# Finding the strain along [001] under uniaxial stress that gives TiN (rock salt) the wanted transverse strain

Let's find, for TiN (rock salt), the strain along [001] under uniaxial stress at which the transverse strain is -0.215 %, allowing 0.050 % either way. The calculations are done with PBEsol in VASP. Our options for the calculation are -3, -1.5, +1.5 and +3 %. Any answer has to be one of these.

Our first run is at -3 %, and it returns 0.511 %.

We are too high at this point. The physics helps here: a crystal that is stretched in one direction usually shrinks across it. So we move to -1.5 %, and that gives 0.240 %.

A straight line through the last two runs hits the target at about +1.0 %. The nearest available setting is +1.5 %, and there we get -0.219 %.

Here the result is inside the tolerance, and the search is done after three runs.